The mean nearest-neighbour distance of HfTaVC3 (P-3m1) depends on the strain along [0001] under uniaxial stress. The aim is a value of 2.189 Å, within 0.001 Å. The runs use PBE in VASP 6.6.1. Calculations are available only at -1.6, -0.8, 0, +0.8 and +1.6 %.

A first calculation at +1.6 % yields 2.200 Å.
A result that is too high calls for a change of setting. The change is chosen because stretching a crystal usually moves its atoms apart. 0 % is taken next. It yields 2.194 Å.
A linear estimate from the last two runs puts the target near -1.33 %. The closest setting that can be used is -1.6 %. The run there gives 2.189 Å.
The tolerance is met. The search took three runs in total.

The table below lists all runs described above, in the order in which they were made.

```
strain (%),mean nearest-neighbour distance (Å)
1.6,2.200
0,2.194
-1.6,2.189
```